## Shear strain ε_xz required for a target shortest interatomic distance of Al2O3 (corundum)

Calculations with PBEsol in the unnamed code determine the shear strain ε_xz at which the shortest interatomic distance of Al2O3 (corundum) comes to 1.861 Å, within 0.001 Å. Calculations are available only at 0, +0.4, +1.2 and +1.6 %.

At +1.2 %, the first result is 1.850 Å.

Too low. One run gives no direction, so a second is made at +1.6 %: 1.846 Å.

By a straight line through the last two results, the target lies at about +0.10 %. Run at the nearest setting, 0 %: 1.861 Å.

The result is within the tolerance, so the search stops here, after three runs.